The search covers 9 single layers, of which one with an electron affinity of 3.27 eV, to within 0.09 eV, is required. Each candidate is calculated individually with PBE in GPAW. Earlier calculations provide the band gap for every candidate, as given in the following table.

```
candidate      band gap (eV)
PbBi2Te4                 1.0
Hf4Te3Se2S3              0.0
ZrHfSnSe6                0.1
PbSnS2                   1.2
Al3BN4                   3.0
Pb4SO3                   1.5
Ge2Sb2S5                 0.6
TeO2                     2.8
BiSb3Te2Se2S2            0.9
```

Among single layers, a larger band gap has in earlier results mostly gone together with a smaller electron affinity. The search draws on this tendency.

The first candidate is Ge2Sb2S5, for which the electron affinity comes out as 4.92 eV.

Being too high, this value points to a crystal with a larger band gap. Pb4SO3, with 1.5 eV, is calculated next and gives 2.65 eV.

A straight line through the preceding two results meets the target at a band gap of approximately 1.3 eV. The candidate closest to this is PbSnS2, with 1.2 eV, and it yields 3.18 eV.

This identifies the crystal sought, and the search concludes after three runs.